Which of 10 crystals of space group P3m1 that contain iodine reaches a band gap of 1.983 eV? A deviation of up to 0.040 eV is accepted. The candidates are calculated one after the other, using r2SCAN+rVV10 in VASP. Known values of the formation energy from earlier calculations are listed for all candidates.

| candidate | formation energy (eV/atom) |
|---|---|
| SnPI | -0.166 |
| Ag2PbBiI | -0.070 |
| SbTeI | -0.394 |
| Ag2PbSbI | -0.160 |
| PTeI | -0.060 |
| AsTeI | -0.253 |
| Ag2PbPI | -0.188 |
| HfPI | -1.035 |
| BiTeI | -0.543 |
| Ag2PbAsI | -0.198 |

Guide for the search: earlier results for crystals of space group P3m1 that contain iodine. In these, the band gap is mostly smaller where the formation energy is higher.

The search starts with SbTeI. The calculated band gap is 1.012 eV.

Since the value is too low, HfPI follows. Its formation energy of -1.035 eV/atom is lower. The calculation gives 1.967 eV.

Its value meets the target of 1.983 eV within the tolerance. The search stops with this crystal.